This entry determines the thickness of a film with (001) faces at which the electron affinity of BeO (P4_2/mnm) reaches 1.63 eV, within 0.02 eV, using PBEsol calculations in Quantum ESPRESSO 7.5. Of all possible settings, only 4, 6.7, 9.4 and 12.1 Å are covered by calculations.

Starting at 4 Å yields 1.94 eV.

Too high a value at the very first setting, which lies at one end of the range, leaves settings on one side only. Of these, 9.4 Å is tried next and gives 1.54 eV.

The runs at 4 Å and 9.4 Å enclose the target. The next one, at 6.7 Å, returns 1.64 eV.

That result meets the target of 1.63 eV within the tolerance, so no further runs are needed.